The lattice parameter b of MnCd2O4 (I4/mmm) is to be brought to 5.1323 Å, within 0.0030 Å, by a suitable choice of pressure. The calculations use PBEsol in GPAW. The choice is limited to 0, 2.5, 5 and 7.5 GPa, since these are the only settings at which runs can be made.

The first run, at 7.5 GPa, gives 5.0876 Å. Here the value is too low, and pressure usually shortens the lattice parameters. This points to 5 GPa as the next setting, which yields 5.1090 Å. Following a straight line through the last two runs, the target lies near 2.3 GPa. The next run uses 2.5 GPa, the nearest setting, and gives 5.1317 Å. This meets the target of 5.1323 Å within the tolerance, and no further runs are needed.